The biaxial strain in its plane is sought at which the ionisation energy of As2Se3 (single layer) comes to 5.588 eV, to within 0.009 eV. Runs use HSE06@PBE with GPAW. All crystal structures are those relaxed with PBEsol before the present runs. The entries for this crystal cover 0, +0.8, +1.6 and +2.4 % and no other settings.

At +2.4 %, the starting point, the result is 5.781 eV. A value above the target at the end of the range leaves only one direction open. The run with +1.6 % comes next and gives 5.723 eV. A linear estimate through the last two points gives about -0.26 %, so the next run is at 0 %. It yields 5.592 eV. This meets the target: at 0 % the result is 5.592 eV, after three runs.